The target is a mean nearest-neighbour distance of 2.5265 Å for CoPd (C2/m), with a tolerance of 0.0010 Å. Runs with PBE in the unnamed code are made at different values of the biaxial strain in the (100) plane until it is met. The accessible settings are limited to -1, -0.5, 0, +0.5 and +1 %.

At 0 %, the first calculation gives 2.5393 Å.

So far the value is too high. The relevant fact is that stretching a crystal usually moves its atoms apart. Accordingly, -1 % is tried next. Its result is 2.5261 Å.

This result is within the tolerance. No further run is needed.

The exact target of 2.5265 Å would correspond to about -0.970 %, by interpolation between the runs.